**Finding the right strain along [010] under uniaxial stress for a chosen volume per atom in FeCo2Pt (Pmm2)**

We look for the strain along [010] under uniaxial stress that gives FeCo2Pt (Pmm2) a volume per atom of 12.59 Å³, within 0.01 Å³. Each run is a PET-OMat-S calculation in UPET. Runs were possible at a fixed set of settings only. These were 0, +0.8, +1.6 and +2.4 %.

The first run is at 0 %. It gives 12.44 Å³.

It is known that stretching a crystal usually gives it more volume. With the value too low, the search turns to +1.6 %. The result there is 12.54 Å³.

A straight line through the last two runs hits the target at about +2.40 %. The nearest available setting is +2.4 %. It gives 12.59 Å³.

That is within the tolerance, and the search ends.